Search over share of Zn replaced by Cd for a target band gap in ZnO (zinc blende)

This section describes a search for the share of Zn replaced by Cd that brings the band gap of ZnO (zinc blende) to 1.71 eV, within a tolerance of 0.09 eV. All runs used HSE06 in VASP. We did not relax the structures again. They had already been relaxed with PBEsol. Only the settings 0, 25, 50, 75 and 100 % are accessible in these calculations.

The search begins at 75 %, with a result of 1.22 eV. This is too low, and a single run does not show in which direction to move, so a second run was made at 50 %. It gives 1.45 eV.

The linear estimate based on the last two runs is about 22 %. At 25 %, the nearest setting available, the result is 1.90 eV. None of the settings reaches the target of 1.71 eV within the tolerance. It lies between the results for the neighbours 25 % and 50 %. Of these, 25 % is closer, giving 1.90 eV, and a straight line between the two results reaches the target at about 36 %.